Target for this search: a band gap of 0.281 eV, within 0.060 eV, among 11 crystals of space group I-42m. The candidates are calculated one by one with PBEsol in GPAW 26.7.0. The crystal structures were relaxed beforehand with r2SCAN. As a guide, the mean atomic mass of each candidate is tabulated below.

```
candidate	mean atomic mass (u)
In2CdSnP4	73
Cu2ZnSnS4	55
NbCu3S4	51
Cu3SbSe4	79
ZnCu2GeSe4	73
Zn2InCuS4	55
ZnIn2Se4	87
CdCu2GeSe4	79
Zn2AlCuS4	44
Zn2GaCuS4	49
MgBe3O4	14
```

Earlier results for crystals of space group I-42m show that those with a higher mean atomic mass mostly have a smaller band gap. This trend guides the choice of candidates here.

1. First, Cu2ZnSnS4 was calculated, giving 0.000 eV.
2. The result falls short of the target. The next candidate is therefore NbCu3S4, whose mean atomic mass is lower at 51 u. Its result was 0.269 eV.

The result matches the target of 0.281 eV, so this is the crystal that was looked for. The search took two runs.